The aim is to find the strain along [11-20] under uniaxial stress at which the mean nearest-neighbour distance of Zn4CdSeS4 (R3m) reaches 2.3407 Å, to within 0.0005 Å. This is answered with PBEsol calculations in VASP 6.6.1. Runs may be carried out at -3.6, -2.4, -1.2 and 0 %, and at no other settings.

Run one is made at 0 % and gives 2.3500 Å.

The value so far is too high. Since stretching a crystal usually moves its atoms apart, the next setting lies on the side this indicates, and −2.4 % gives 2.3438 Å.

The last two points, joined by a straight line, meet the target at around −3.6 %. Taking the nearest available setting, −3.6 %, the result is 2.3406 Å.

This falls within tolerance, so the search is complete after three runs.